The goal here is to find, among 10 crystals of space group P3m1, a crystal with a maximum zone-centre phonon frequency without LO shift of 452.31 cm⁻¹, within 20.00 cm⁻¹. Each candidate is calculated separately with PBEsol in the unnamed code.

The following table shows the known mean atomic mass of each candidate.

```
candidate,mean atomic mass (u)
Mg3TeSeS,51.92
EuAl2GaAs,70.11
AlIn2SbP2,73.39
Al6Cu3Ir,54.48
HfTi3Al2C2,50.01
Sc2GaN3,33.61
Y3ScIn4B4N12,40.93
MoSi2C3,31.36
Si2Ge2SnC,55.36
Si5GeSn2,56.31
```

In earlier results for crystals of space group P3m1, the mean atomic mass and the maximum zone-centre phonon frequency without LO shift mostly move in opposite directions, so a higher mean atomic mass points to a lower maximum zone-centre phonon frequency without LO shift. This guides the choice.

We begin with Sc2GaN3. Its maximum zone-centre phonon frequency without LO shift comes out as 668.56 cm⁻¹. Since the result is above the target, we look for a higher mean atomic mass. HfTi3Al2C2, at 50.01 u, gives 650.10 cm⁻¹. Too high. The next choice is Si5GeSn2, with a higher mean atomic mass of 56.31 u, and it yields 453.71 cm⁻¹. That is close enough to 452.31 cm⁻¹, and the search among the crystals is complete.